The task is to find the share of Zn replaced by Hg at which Zn2TeS (P3m1) has a mean nearest-neighbour distance of 2.441 Å, to within 0.007 Å. The calculations use Stillinger-Weber in LAMMPS. The calculations can be set up for the following settings and no others: 0, 25, 50, 75 and 100 %.

The search begins at 50 %, with a result of 2.476 Å. This is too high, and one run does not show which way to go. A second run at 75 % gives 2.539 Å. From the last two runs, a linear estimate gives roughly 36 %. The nearest setting is 25 %, with a result of 2.457 Å. The step helped but was too small. At 0 % the result is 2.440 Å. This meets the target of 2.441 Å within the tolerance, and the search stops. The exact value 2.441 Å would lie at about 1.5 %, interpolating between the runs.